### Reaching a chosen volume per atom in SiGeSn2 (P-4m2) by adjusting biaxial strain in the (001) plane

For SiGeSn2 (P-4m2), we search for the biaxial strain in the (001) plane that yields a volume per atom of 27.78 Å³, allowing a deviation of 0.03 Å³. Each trial is a calculation with PBEsol in VASP. Runs can be made at -1, -0.5, 0, +0.5 and +1 %, but not at values in between or beyond these.

A first calculation at 0 % returns 27.73 Å³.

The result up to this point is too low. It is known that stretching a crystal usually gives it more volume, so the setting has to be shifted accordingly, and with +0.5 % the calculation gives 27.87 Å³.

No available setting reaches the target. The two neighbouring settings 0 % and +0.5 % bracket 27.78 Å³, yet both results miss it by more than the tolerance. Of these, 0 % comes closest with 27.73 Å³, and a linear interpolation places the target at about +0.18 %.